## Tuning the band gap of Mg2GaAgSe4 (Pmn2_1) through the biaxial strain in the (010) plane

The band gap of Mg2GaAgSe4 (Pmn2_1) should come to 2.407 eV, within 0.020 eV. Runs with HSE06@PBE in GPAW 26.7.0 search for the biaxial strain in the (010) plane that gives it. All crystal structures had been relaxed with another method, r2SCAN, before these runs. The only available settings are 0, +1.2, +2.4 and +3.6 %.

Starting at 0 % gives 2.508 eV. Because the first run already sits at the end of the available range and its result is too high, the search continues on the one remaining side with +1.2 %, which yields 2.401 eV.

The result is within tolerance, which ends the search after two runs. By interpolation between runs, the value 2.407 eV falls at about +1.13 %.